The task is to find the share of Ti replaced by Nb that brings the lattice parameter c of TiSi2 (Fddd) to 8.533 Å within 0.002 Å. I use r2SCAN in VASP 6.6.1 for each run. For the calculations, I am limited to 0, 8.33, 12.5 and 25 %.

I start at 0 %, which gives 8.519 Å. Starting from the extreme setting gave a value that is too low, so I move inward to 12.5 %. The result is 8.541 Å.

A straight line through the last two runs reaches the target at about 8.0 %. The nearest available setting is 8.33 %, which gives 8.532 Å. This is within the tolerance, so the search ends here after three runs.